## Locating the pressure at which AlFe (CsCl type) attains a given Fermi velocity

At which pressure does the Fermi velocity of AlFe (CsCl type) come to 3.394 ×10⁵ m/s, within 0.007 ×10⁵ m/s? This was determined from PBEsol calculations performed in VASP. Runs are available at 0, 2.5, 5 and 7.5 GPa and at no other settings.

An initial calculation at 0 GPa returned 3.248 ×10⁵ m/s. The result at the limiting setting was too low, which left a single direction open for the search. The value obtained with 2.5 GPa was 3.299 ×10⁵ m/s. From a linear estimate through the last two runs, the target should be reached at roughly 7.2 GPa. At 7.5 GPa, the closest accessible setting, the value was 3.393 ×10⁵ m/s. With this value inside the tolerance, the search was concluded.